## Search among crystals of space group R3m for a given maximum atomic spin moment

Which of 15 crystals of space group R3m has a maximum atomic spin moment of 4.25 μB, within 0.10 μB? Candidates are calculated one at a time with PBEsol in GPAW. Each candidate's volume per atom, as obtained in earlier calculations, is given here.

```
candidate   volume per atom (Å³)
CrAgTeSe                    26.2
KVTe2                       28.3
MnInBr3                     29.1
CoAgBr2                     24.0
KVSe2                       22.9
CrCuS2                      15.8
CrCuSe2                     18.4
LiFe6SiGe3                  12.1
V2NiPtSi2                   14.7
Co3Si2SeS                   12.8
MnAgBr2                     24.4
MnCdTeSe                    28.8
LiFe6Si3Ge                  11.7
KVS2                        19.9
MnZnTe2                     29.0
```

For crystals of space group R3m, the maximum atomic spin moment is mostly larger where the volume per atom is larger, according to earlier results. The next candidate is chosen on this basis.

The first candidate is MnAgBr2, with a maximum atomic spin moment of 3.81 μB. Too low. A candidate with a larger volume per atom is next, CrAgTeSe (26.2 Å³), which gives 2.91 μB. Against the rule of thumb, CrAgTeSe moved the result away from the target. Volume per atom alone does not decide, and the search goes on. Since the value is too low, the next candidate is MnInBr3, whose volume per atom is larger (29.1 Å³). Result: 4.30 μB. This crystal is the one sought, and the search ends.